The task is to find, among 13 crystals of space group R3m that contain phosphorus, one with a transverse speed of sound of 4.452 km/s within 0.100 km/s. Candidates are calculated one by one with PET-MAD-S 1.6 in UPET 0.3.1.

Earlier calculations give the mean nearest-neighbour distance of each candidate:

| candidate | mean nearest-neighbour distance (Å) |
|---|---|
| GaTlAsP | 2.50 |
| Al3B2As2P3 | 2.18 |
| Al3Ga2AsP4 | 2.37 |
| Ga3In2Sb4P | 2.61 |
| In5SbAsP3 | 2.59 |
| MgPbAsP | 2.59 |
| MgSnAsP | 2.55 |
| In7Sb2As4P | 2.65 |
| AlB4As2P3 | 2.03 |
| In5SbAs3P | 2.63 |
| In5As4P | 2.61 |
| Hg2PBr | 2.57 |
| Ga3InSb2P2 | 2.51 |

Among crystals of space group R3m that contain phosphorus, a larger mean nearest-neighbour distance has mostly gone with a lower transverse speed of sound in earlier results, and the search uses this as a guide.

The calculation for In5SbAsP3 comes first and yields 2.251 km/s.

To raise the result, a crystal with a smaller mean nearest-neighbour distance is taken: Al3B2As2P3 (2.18 Å). Its result is 4.435 km/s.

This crystal meets the target of 4.452 km/s within the tolerance and is the one that was looked for.